We want to find the pressure at which PbTiO3 (P4mm) has a volume per atom of 12.2 Å³, give or take 0.1 Å³. To do so, we run calculations with PET-MAD-S 1.6 in UPET. It helps to keep in mind that the calculations cover just 0, 4, 8 and 16 GPa, and nothing beyond these settings.

We begin at 8 GPa, which gives 11.9 Å³. The value so far is too low. Since pressure lowers the volume per atom, the next setting to try is 0 GPa, on the side this points to. It gives 13.1 Å³. The target lies between the results at 0 GPa and 8 GPa, so the next run is at 4 GPa, between the two. It gives 12.2 Å³. The target of 12.2 Å³ has now been reached closely enough, and the search finishes after three runs.